Which pressure yields a lattice parameter b of 9.3538 Å (within 0.0070 Å) for WMoSe6 (Pmma)? We answer with MACE-MPA-0+D3(BJ) calculations in MACE 0.3.16. Runs are possible at 0, 0.5, 1 and 2 GPa, and at no other setting.

A first run at 0.5 GPa returns 9.3728 Å. The current result is too high. We use the fact that pressure usually shortens the lattice parameters and choose 2 GPa as the next setting. This run gives 9.2744 Å. The last two runs, joined by a straight line, reach the target near 0.79 GPa. The run at 1 GPa, the nearest setting, returns 9.3399 Å. Neither 0.5 GPa nor 1 GPa gives a result within the tolerance, although the target 9.3538 Å lies between them and no setting exists in between. The best available choice is 1 GPa, with 9.3399 Å. A linear estimate puts the target near 0.79 GPa.